## Screening of crystals of space group Pmm2 that contain platinum for a target Fermi velocity

Among 11 crystals of space group Pmm2 that contain platinum, the aim was to find one with a Fermi velocity of 3.16 ×10⁵ m/s within 0.07 ×10⁵ m/s. The Fermi velocity was calculated for one candidate at a time with PBEsol in VASP. The search was guided by the known mean atomic mass of each candidate, given in the table below.

```
candidate  mean atomic mass (u)
AlPt2Mo                  128.27
PdPtTeS                  115.29
FeCo2Pt                   92.20
FeCoNiPt                  92.14
PtIrSi2                  110.87
Ti2PdPt                   99.31
TaPtIrW                  188.02
NiPtMo2                  111.42
PdPtTeSe                 127.02
FeNi2Pt                   92.08
PdPtTeO                  111.27
```

Candidates were selected using the trend found earlier for crystals of space group Pmm2 that contain platinum: a higher mean atomic mass mostly came with a higher Fermi velocity.

The initial candidate, FeCo2Pt, gave a Fermi velocity of 2.63 ×10⁵ m/s. Since the value fell short of the target, the next candidate had a higher mean atomic mass. This was PtIrSi2 (110.87 u), which gave 4.97 ×10⁵ m/s. The straight line through the previous two results reached the target at a mean atomic mass of about 96.43 u. Among those left, Ti2PdPt was nearest, at 99.31 u, and its result was 3.16 ×10⁵ m/s. With this result, the crystal that was looked for had been found.